Consider 8 crystals that contain vanadium. Using PBE in VASP, we calculate the degree of spin polarisation near the Fermi level candidate by candidate until one reaches 9 % within 1 %. The calculations were done on structures relaxed beforehand with a separate method, PBE+D3(BJ).

For each candidate we already know the mean atomic mass, as shown in the following table.

```
candidate  structure  mean atomic mass (u)
ZrVS4          P-6m2                  45.1
VBiTe4         P-6m2                 128.4
VSn2S6         P-3m1                  53.4
VBiS4          P-6m2                  64.7
VMoSeS3         P3m1                  53.7
VWSeS3          P3m1                  68.3
VSnSeS3         P3m1                  57.5
VBiSe4         P-6m2                  96.0
```

Earlier results for crystals that contain vanadium show that mean atomic mass and degree of spin polarisation near the Fermi level mostly move in opposite directions, so that a higher mean atomic mass tends to go with a smaller value of degree of spin polarisation near the Fermi level. We use this to guide the choice among the candidates. For VSnSeS3, our first candidate, the result is 34 %. This is too high, so we turn to a crystal with a higher mean atomic mass: VBiSe4, whose mean atomic mass is 96.0 u. It gives 9 %. This is the crystal we were looking for, and it took two runs to find it.